Goal: find the share of Cd replaced by Zn that brings the band gap of CdSe (wurtzite) to 0.53 eV within 0.02 eV, using PBEsol calculations in VASP. Runs are available only at 0, 25, 50, 75 and 100 %.

Starting point: 25 %, with a result of 0.59 eV. The value is above the target. With only one point I cannot tell which way to move, so I ran a second calculation at 75 %, which gives 0.94 eV. Wrong direction. The next run is at 0 %, on the other side, with 0.53 eV. That meets the target within tolerance. I ended the search after three runs.